Calculations with SevenNet-0 in SevenNet, one candidate at a time, should find which of 10 crystals of space group C2/m has a formation energy of −2.63 eV/atom within 0.09 eV/atom. For each candidate, the mean nearest-neighbour distance is already known from earlier calculations:

```json
[
  {"candidate": "Cr3Fe4", "mean nearest-neighbour distance (Å)": 2.423},
  {"candidate": "ScIn2Cu3O6", "mean nearest-neighbour distance (Å)": 1.933},
  {"candidate": "LuInO3", "mean nearest-neighbour distance (Å)": 2.133},
  {"candidate": "Sc4AlN5", "mean nearest-neighbour distance (Å)": 2.179},
  {"candidate": "La2YCu3O6", "mean nearest-neighbour distance (Å)": 1.961},
  {"candidate": "MgZnGeSe4", "mean nearest-neighbour distance (Å)": 2.455},
  {"candidate": "Bi4AsIO4", "mean nearest-neighbour distance (Å)": 2.476},
  {"candidate": "Hf2TiNbO8", "mean nearest-neighbour distance (Å)": 2.038},
  {"candidate": "YScN2", "mean nearest-neighbour distance (Å)": 2.310},
  {"candidate": "Al4SnO8", "mean nearest-neighbour distance (Å)": 1.838}
]
```

The choice follows a trend from earlier results for crystals of space group C2/m: those with a larger mean nearest-neighbour distance mostly have a higher formation energy.

Starting with MgZnGeSe4, we find a formation energy of −0.49 eV/atom. Too high, so we pick a crystal with a smaller mean nearest-neighbour distance, namely La2YCu3O6 at 1.961 Å. It yields −2.37 eV/atom. From a straight line through the last two results, the target corresponds to a mean nearest-neighbour distance of about 1.893 Å. Of the crystals left, ScIn2Cu3O6 (1.933 Å) fits best and returns −1.58 eV/atom. ScIn2Cu3O6 does not follow the rule of thumb: its result lies further from the target, so more than the mean nearest-neighbour distance matters. A smaller mean nearest-neighbour distance should bring the value down, so we try Al4SnO8 (1.838 Å) and find −2.71 eV/atom. With this result, the search has found the crystal it needs.